Using PBE in ABINIT, we calculate the effective electron mass of 10 crystals that contain zinc one by one until one comes within 0.01 mₑ of 0.14 mₑ. These calculations start from structures that had already been relaxed with PBEsol. The table below lists the band gap for each candidate, as found in earlier calculations.

| candidate | band gap (eV) |
|---|---|
| ZnSiN2 (P3m1) | 0.77 |
| Zn3Be3Te2Se3S (P31m) | 2.01 |
| ZnCd5S6 (R3) | 1.30 |
| ZnSiN2 (R3m) | 0.74 |
| ZnHgS2 (P-4m2) | 0.59 |
| ZnS (zinc blende) | 2.21 |
| ZnCdSeS (Pmm2) | 1.01 |
| Zn2SeS (P3m1) | 1.52 |
| ZnCd5Se4S2 (P3m1) | 0.69 |
| Mg2ZnO3 (Immm) | 2.88 |

In earlier results for crystals that contain zinc, the crystals with a larger effective electron mass were mostly the ones with a larger band gap, so we use the band gap to guide the search. We start with ZnHgS2, which gives 0.08 mₑ. Since that falls short, we go for a larger band gap. ZnCdSeS, with a band gap of 1.01 eV, gives 0.11 mₑ. Drawing a straight line through the last two points, the target should be near a band gap of 1.43 eV. We take Zn2SeS (1.52 eV), the nearest one left, and get 0.14 mₑ. This crystal meets the target of 0.14 mₑ within the tolerance, and the search ends.